The aim here is to find the biaxial strain in the (001) plane at which the maximum zone-centre phonon frequency without LO shift of SnO2 (rutile) reaches 665.6 cm⁻¹ within 2.0 cm⁻¹, using PBE calculations in CP2K 2026.2. Runs are available at 0, +1, +2 and +3 % and at no other settings, which means the setting in question can only be one of these.

The first run, at +2 %, gives 651.7 cm⁻¹. The result falls short of the target, and a second point is needed to tell which way to move. At +3 %, the value is 637.2 cm⁻¹. Drawing a straight line through the two most recent points puts the target at roughly +1.0 %, and the run at +1 %, the nearest available setting, yields 666.2 cm⁻¹. The result is within the tolerance of the target, which concludes the search.